My aim was to find the pressure for which the minimum direct gap of ZrHf2TiO8 (Cm) comes to 3.249 eV with an accuracy of 0.005 eV. I did this with PBEsol in Quantum ESPRESSO 7.5. My calculations are limited to the settings 0, 2, 4 and 8 GPa.

At 0 GPa, where I began, the value came out as 3.146 eV.

The starting setting was already at the limit of the range, and the value was too low, so only one direction was left to search. The run with 4 GPa gave 3.200 eV.

A linear estimate from the last two runs put the target at about 7.6 GPa. I could not use that value exactly, so I ran 8 GPa instead and obtained 3.247 eV.

The result is within the tolerance, which ended the search after three runs.